### Which of the films with (001) faces has the wanted ionisation energy

Among 12 films with (001) faces, we look for an ionisation energy of 7.9 eV with a tolerance of 0.1 eV. The ionisation energy of each candidate is calculated with TPSS in VASP, one at a time. The structures used here are not relaxed with the same method. They were relaxed earlier with PBE. Earlier calculations give the band gap of each candidate, as listed below.

```
candidate         crystal structure                    film  band gap (eV)
ScAlN2(001)                       –  9 Å, Al at the surface           0.56
Zr3Ti3Se4O8(001)                  –  8 Å, Se at the surface           1.08
MgF2(001)                    rutile                  10.8 Å           6.34
ZrO2(001)                  I4_1/amd                  16.2 Å           3.23
TaAlO4(001)                    C2/m                  18.6 Å           3.85
ScInN2(001)                       –  9 Å, In at the surface           0.40
TiO2(001)                    rutile                   7.4 Å           1.61
KF(001)                   rock salt                   8.1 Å           5.33
LaNbO4(001)                  I4_1/a                   5.9 Å           4.26
Zr3Ti3S4O8(001)                   –   8 Å, S at the surface           1.54
ZrTiO4(001)                       –   8 Å, O at the surface           2.56
SnS2(001)                     Fd-3m                  13.2 Å           0.95
```

Among films with (001) faces, a larger band gap mostly goes with a higher ionisation energy, as earlier results show. We use this to choose among the candidates.

Starting with ScInN2(001), we obtain 3.9 eV.

The value is short of the target, so a crystal with a larger band gap comes next. For MgF2(001), with 6.34 eV, the result is 7.9 eV.

The result lies within the tolerance around the target, which makes this crystal the answer to the search.